**A search of crystals of two elements for a given elastic constant C44**

Goal: an elastic constant C44 of 8.3 GPa, within 2.0 GPa, among 9 crystals of two elements. Candidates are run singly with MACE-MPA-0+D3(BJ) in MACE.

Earlier calculations give the mean nearest-neighbour distance for each candidate:

| candidate | structure | mean nearest-neighbour distance (Å) |
|---|---|---|
| SnSe2 | CdI2 type | 2.722 |
| SnS2 | CdI2 type | 2.575 |
| AlSe | R3m | 2.442 |
| HfSe2 | CdI2 type | 2.667 |
| MgSe | zinc blende | 2.569 |
| AlP | zinc blende | 2.356 |
| ZrO2 | P4_2/nmc | 2.089 |
| Y2O3 | R-3c | 2.239 |
| SrO | rock salt | 2.577 |

Earlier results for crystals of two elements show that those with a larger mean nearest-neighbour distance mostly have a lower elastic constant C44. This guides the choice of the next candidate.

1. First run: MgSe, giving 26.2 GPa.
2. SnSe2 follows, chosen for its larger mean nearest-neighbour distance of 2.722 Å. Result: 7.7 GPa.

The target is met within the tolerance, and this crystal ends the search.